## Search over the biaxial strain in the (001) plane for a target minimum direct gap of Li2S (antifluorite)

The question addressed here was at which biaxial strain in the (001) plane the minimum direct gap of Li2S (antifluorite) would equal 4.339 eV to within 0.020 eV. It was answered with PBEsol calculations in VASP 6.6.1. The grid of settings comprised -2, -1, 0, +1 and +2 % only.

Starting at 0 %, we obtained 4.223 eV. Since the value was below the target and one run gave no indication of direction, a second calculation was performed at -2 %, yielding 4.344 eV. This was within the tolerance, and the search ended. Interpolation between the runs placed exactly 4.339 eV at about -1.92 %.